Among 12 films that contain aluminium, an electron affinity of 4.340 eV, within 0.080 eV, is sought. Each candidate is calculated in turn with PBEsol in GPAW.

Earlier calculations provide the band gap listed below for each candidate.

| candidate | crystal structure | film | band gap (eV) |
|---|---|---|---|
| Al5InAs3P3(010) | Cm | 12.0 Å | 0.99 |
| AlGa2Sb2As(11-20) | P3m1 | 4.2 Å | 1.34 |
| AlCuO2(100) | Pna2_1 | 10.4 Å | 1.21 |
| AlGa4As5(100) | Imm2 | 8.1 Å | 0.99 |
| Al3In2As5(100) | Imm2 | 4.1 Å | 1.74 |
| YAlN2(11-20) | R-3m | 6.4 Å | 1.35 |
| YScAlN3(11-20) | P3m1 | 8.0 Å | 0.69 |
| GaAlAs2(11-20) | R3m | 16.0 Å | 0.86 |
| AlIn2Cu3O6(100) | – | 14 Å, O at the surface | 0.19 |
| AlGa2SbAs2(100) | Pmn2_1 | 4.1 Å | 1.46 |
| AlIn2As3(010) | Imm2 | 12.6 Å | 0.92 |
| Y2ScAlO6(11-20) | P-6m2 | 3.5 Å | 3.61 |

Within films that contain aluminium, earlier results show band gap and electron affinity mostly moving in opposite directions, a larger band gap with a smaller electron affinity. This guides the search. Starting with AlIn2Cu3O6(100) gives an electron affinity of 5.550 eV. The value lies above the target, so AlCuO2(100) is chosen for its larger band gap, 1.21 eV. It yields 4.049 eV. The value lies below the target, so Al5InAs3P3(010) is chosen for its smaller band gap, 0.99 eV. It yields 4.420 eV. This is within the tolerance, and the search stops at this crystal after three runs.